## A survey of crystals of space group C2/m for a prescribed minimum direct gap

To find a crystal with a minimum direct gap of 5.007 eV, within 0.080 eV, among 10 crystals of space group C2/m, the candidates are calculated successively with PBE+D3(BJ) in VASP 6.6.1. The structures used here are those obtained from a previous relaxation with PBE.

Known values of the mean atomic mass for all candidates are collected in the table below.

```
candidate	mean atomic mass (u)
Cd3HgO4	75.23
Cu7AuO4	58.82
K4NaCl5	35.66
InCu7O4	51.97
NaCu7O4	44.32
AlInO3	37.96
Cu7AgO4	51.39
LiAg3Cl4	59.04
KCu7O4	45.66
ZnSnO3	46.42
```

In earlier results for crystals of space group C2/m, the mean atomic mass and the minimum direct gap mostly move in opposite directions, those with a higher mean atomic mass having a smaller minimum direct gap. This serves as a guide to the choice.

The search begins with InCu7O4, whose minimum direct gap is calculated to be 0.660 eV.

Since the value falls short of the target, the next candidate should have a lower mean atomic mass. The choice falls on AlInO3 (37.96 u), which gives 2.437 eV.

To raise the result, the search moves to a lower mean atomic mass, selecting K4NaCl5 (35.66 u). The value obtained is 5.005 eV.

With this value, the crystal meets the target of 5.007 eV and the search is complete after three runs.